We are given 15 carbon-doped crystals. We look for one whose maximum gap near the Fermi level equals 2.757 eV to within 0.060 eV. Each candidate is calculated separately with PBEsol in the unnamed plane-wave code.

For each candidate, the distance to the site's neighbours is known from earlier work. We list them here.

\begin{tabular}{lrrr}
\hline
candidate & crystal structure & defect & mean distance to neighbours (Å) \\
\hline
Mg3N2 & P6\_3/mmc & C-doped, cell of 70 atoms & 2.0923 \\
SiGe5N8 & Pm & C-doped, cell of 28 atoms & 1.8914 \\
ZrP2S6 & P4\_2/m & C-doped, cell of 36 atoms & 1.8253 \\
MgScGaSnN4 & Pm & C-doped, +3.6\% biaxial strain in the (100) plane, cell of 32 atoms & 2.1056 \\
MgGeN2 & Pna2\_1 & C-doped, cell of 32 atoms & 2.0610 \\
Al2InN3 & Cm & C-doped, cell of 36 atoms & 2.0093 \\
NaLiAsPN4 & I-4 & C-doped, cell of 32 atoms & 1.8119 \\
ScAlN2 & C2/m & C-doped, cell of 48 atoms & 2.1475 \\
Al3BAs4 & P3m1 & C-doped, cell of 32 atoms & 1.9794 \\
Al4AsP3 & Amm2 & C-doped, cell of 48 atoms & 1.9968 \\
Sc2GaIn2N5 & R3m & C-doped, cell of 40 atoms & 2.2624 \\
Sc4InN5 & C2/m & C-doped, cell of 30 atoms & 2.2717 \\
Sc2InN3 & P-3m1 & C-doped, cell of 24 atoms & 2.2784 \\
Al3GaIn2N6 & Cm & C-doped, cell of 36 atoms & 2.0247 \\
ZnS & wurtzite & C-doped, cell of 48 atoms & 2.0878 \\
\hline
\end{tabular}

We can use a trend found in earlier results for carbon-doped crystals. In these crystals, the maximum gap near the Fermi level is mostly smaller where the distance to the site's neighbours is larger. That guides our choice.

A first calculation for C-doped Al3BAs4 yields a maximum gap near the Fermi level of 0.287 eV. This is too low. So we choose a crystal with a smaller distance to the site's neighbours: C-doped NaLiAsPN4, with 1.8119 Å. It gives 2.732 eV. The tolerance is met. We have found the crystal after two runs.